We look among 16 crystals that contain gallium for one with a refractive index of 2.938, within 0.050. Each candidate is calculated separately with PBE in VASP.

The table below lists the minimum direct gap for each candidate, taken from earlier calculations.

| candidate | structure | minimum direct gap (eV) |
|---|---|---|
| GaF3 | R-3c | 4.62 |
| Al3Ga3AsP5 | Pmm2 | 1.53 |
| Ga3AlN4 | P3m1 | 2.14 |
| YGa3N4 | Pm | 1.44 |
| MgZnGa4O8 | F-43m | 2.75 |
| GaInO3 | R32 | 1.57 |
| Cs2GaAgF6 | Fm-3m | 2.66 |
| Al5GaP6 | P3m1 | 2.11 |
| YAlGaN3 | Imm2 | 1.37 |
| GaAlN2 | R3m | 2.52 |
| GaTlF4 | I-4m2 | 4.60 |
| GaAlN2 | R-3m | 2.61 |
| MgAlGaO4 | R3m | 2.77 |
| Ga2O3 | Pbcn | 2.26 |
| GaPO4 | P3_121 | 4.52 |
| Ga2TeS2 | I4_1md | 2.05 |

In earlier work on crystals that contain gallium, crystals with a larger minimum direct gap mostly had a lower refractive index. We rely on this trend, within crystals that contain gallium, to pick the next candidate. The first candidate is GaF3, and its refractive index comes out as 1.519. With the value too low, the next choice is GaInO3, which has a smaller minimum direct gap of 1.57 eV and gives 2.219. As the value falls short of the target, the next candidate is chosen with a smaller minimum direct gap. This is YAlGaN3 (1.37 eV), which yields 2.900. That makes it the crystal we set out to find.